Find the volume per atom at which Al (bcc) has a pressure of 1.2 GPa, within 0.5 GPa. The runs use PBE0 in VASP 6.6.1. We may compute the crystal at 15.149, 15.793, 16.116, 16.439 and 16.76 Å³ and at no other setting.

At 16.76 Å³, the first run gives -0.1 GPa. With the value too low and given that a smaller volume means a higher pressure, the search moves to 16.116 Å³. Result: 3.2 GPa. By a straight line through the last two runs, the target lies at about 16.51 Å³. Running 16.439 Å³, the closest available, yields 1.5 GPa. The result meets the target 1.2 GPa within the tolerance, so no further run is needed.